### Search for the biaxial strain in the (0001) plane that gives SnGeSiC (P3m1) the wanted density

For SnGeSiC (P3m1), the biaxial strain in the (0001) plane was sought at which the calculated density equals 4.91 g/cm³ within 0.01 g/cm³. All runs used PBE in the unnamed code. At 0, +0.8, +1.6 and +2.4 %, and at no other setting, runs could be performed.

The first run, at 0 %, gives 5.04 g/cm³. The value obtained so far is too high. Since stretching a crystal usually lowers its density, the next run uses +0.8 %, which gives 4.98 g/cm³. Joining the last two runs by a straight line gives an estimate of about +1.73 %, and the closest setting that can be used, +1.6 %, gives 4.91 g/cm³. This lies within the tolerance, so the search ends here.